Here's the question: at which pressure does the mean nearest-neighbour distance of PtSn2Se6 (P-3m1) reach 2.6987 Å, to within 0.0020 Å? We answer it with rev-vdW-DF2 calculations in CP2K. The runs available to us cover 0, 1.5, 3, 4.5 and 6 GPa, and nothing in between.

The first run, at 1.5 GPa, gives 2.6936 Å.

Here is the reasoning. The value is too low, and pressure usually brings the atoms closer together. Following that, we pick 0 GPa and get 2.7018 Å.

Neither 0 GPa nor 1.5 GPa gets within the tolerance, even though 2.6987 Å lies between their results and they are neighbouring settings. So no setting fits. 0 GPa is the nearer one at 2.7018 Å, and a straight-line estimate gives about 0.6 GPa.